We look for a crystal with an ionisation energy of 4.77 eV, give or take 0.10 eV, among 11 films with (010) faces. The calculations use r2SCAN+rVV10 in VASP and are done for one candidate at a time. The structures were not relaxed with the same method: that step was done earlier with PBE. Before the search, we gather the band gap of each candidate from earlier calculations into a table.

| candidate | crystal structure | film | band gap (eV) |
|---|---|---|---|
| LiPbIO(010) | C2/m | 4.1 Å | 3.46 |
| GeSnO4(010) | Cmmm | 6.6 Å | 1.65 |
| Ga3SbP2(010) | Imm2 | 12.2 Å | 0.68 |
| BaAg2SnSe4(010) | I222 | 7.7 Å | 1.79 |
| Zn4SeS3(010) | Cm | 3.9 Å | 3.15 |
| Ge2Sb2Te5(010) | Cm | 12.2 Å | 0.58 |
| Ba2PdO3(010) | Immm | 8.3 Å | 0.49 |
| SnSiO4(010) | Cmmm | 9.8 Å | 1.65 |
| Al4SbAsP2(010) | Cm | 4.1 Å | 2.26 |
| GeSnS2(010) | Cm | 7.9 Å | 1.20 |
| AlIn3P4(010) | Cm | 10.3 Å | 1.40 |

Among films with (010) faces, a larger band gap mostly goes with a higher ionisation energy, according to earlier results. This helps us choose the next candidate.

1. Our first choice is SnSiO4(010), which gives 7.33 eV.
2. The result is above the target. The next candidate should have a smaller band gap, so we take Ba2PdO3(010) (0.49 eV) and obtain 3.22 eV.
3. The linear estimate from the last two results is a band gap of about 0.93 eV. We take Ga3SbP2(010), whose band gap of 0.68 eV is nearest, and obtain 4.76 eV.

That matches the target of 4.77 eV, and the search is complete.